Question: at which biaxial strain in the (0001) plane does the mean nearest-neighbour distance of AlB2PN2 (P3m1) reach 1.666 Å, within 0.001 Å? Calculations with LAK in VASP answer it. The calculations can be done at -1.5, -0.75, 0, +0.75 and +1.5 % and at no other setting.

A first calculation at 0 % yields 1.661 Å.

Because stretching a crystal usually moves its atoms apart and the current value is too low, the next setting to try is +0.75 %. This yields 1.663 Å.

A straight line through the last two runs reaches the target at about +1.87 %. The nearest available setting is +1.5 %. It gives 1.666 Å.

That meets the tolerance, and the search stops after three runs.